## Searching among films with (010) faces for a wanted electron affinity

We want to find, among 10 films with (010) faces, a crystal with an electron affinity of 5.484 eV, allowing 0.200 eV either way. The electron affinity is calculated for one candidate after another with LDA in SIESTA 5.4.2.

Earlier calculations give the band gap for every candidate, as shown in the following table.

```json
[
  {"candidate": "LiGaO2(010)", "crystal structure": "Pna2_1", "film": "9.6 Å", "band gap (eV)": 2.85},
  {"candidate": "GeSnO4(010)", "crystal structure": "Cmmm", "film": "10.0 Å", "band gap (eV)": 0.73},
  {"candidate": "SnSiO4(010)", "crystal structure": "Cmmm", "film": "6.4 Å", "band gap (eV)": 1.52},
  {"candidate": "Zr3Si3H2N6F4(010)", "crystal structure": "–", "film": "7 Å, H at the surface", "band gap (eV)": 2.45},
  {"candidate": "ZrHfO4(010)", "crystal structure": "Pc", "film": "10.1 Å", "band gap (eV)": 3.43},
  {"candidate": "Zr2HfO6(010)", "crystal structure": "–", "film": "8 Å, Hf at the surface", "band gap (eV)": 2.32},
  {"candidate": "PdS2(010)", "crystal structure": "Pbca", "film": "5.6 Å", "band gap (eV)": 0.57},
  {"candidate": "Cd2SnO4(010)", "crystal structure": "Pbam", "film": "10.0 Å", "band gap (eV)": 0.74},
  {"candidate": "ZrO2(010)", "crystal structure": "–", "film": "8 Å, Zr at the surface", "band gap (eV)": 2.42},
  {"candidate": "PbTe(010)", "crystal structure": "–", "film": "8 Å, Te at the surface", "band gap (eV)": 0.54}
]
```

A useful pattern from earlier results: among films with (010) faces, a larger band gap mostly comes with a smaller electron affinity. We will use this as a guide.

1. We start with Zr3Si3H2N6F4(010). The calculation gives 3.249 eV.
2. We are below the target, so we go to Cd2SnO4(010), whose band gap of 0.74 eV is smaller. This gives 5.438 eV.

This crystal matches the target closely enough, and the search is complete.